At what strain along [100] under uniaxial stress does the volume per atom of B2SbAs (Cm) reach 15.752 Å³, to within 0.010 Å³? We answer this with calculations using PET-OMAD-S in UPET. Calculations can only be run at the following settings: 0, +1, +2 and +3 %.

At 0 %, the first calculation gives 15.653 Å³.

Our value is too low. It is known that stretching a crystal usually gives it more volume, so the search continues with +2 %. This gives 15.846 Å³.

A straight line through the last two runs reaches the target at about +1.0 %. The nearest available setting is +1 %, which gives 15.749 Å³.

As this falls within the tolerance, we stop the search, having made three runs in total.

The runs discussed so far are summarised below, in the order in which they were performed.

```
strain (%)  volume per atom (Å³)
0                         15.653
2                         15.846
1                         15.749
```